### Biaxial strain in the (11-20) plane required for a target volume per atom in Mg3FeS8 (R-3)

The question is which biaxial strain in the (11-20) plane brings the volume per atom of Mg3FeS8 (R-3) to 16.378 Å³, within 0.060 Å³. Calculations with PBEsol in VASP 6.6.1 answer it. Runs are available only at -4.5, -3, -1.5 and 0 %.

The search begins at 0 %, with a result of 16.807 Å³. The value is too high. Since stretching a crystal usually gives it more volume, the next setting is −1.5 %, which gives 16.489 Å³.

Not far enough yet. Continuing in the same direction to −3 %: 16.180 Å³. The search ends without a match. Settings −3 % and −1.5 % are adjacent and bracket the target of 16.378 Å³. Neither result is within tolerance. Closest: −1.5 %, with 16.489 Å³. A straight line between them gives about −2.0 %.